We look for the pressure at which CrB2 (P6/mmm) has a volume per atom of 7.536 Å³, within 0.020 Å³, using PBE in VASP. The set of possible settings is limited to 0, 4, 8 and 16 GPa.

The search begins with a run at 0 GPa, which gives 7.667 Å³.

The current result is too high. We know that pressure lowers the volume per atom, so we move to 4 GPa, and the value there is 7.540 Å³. That is within the tolerance, which ends the search after two runs.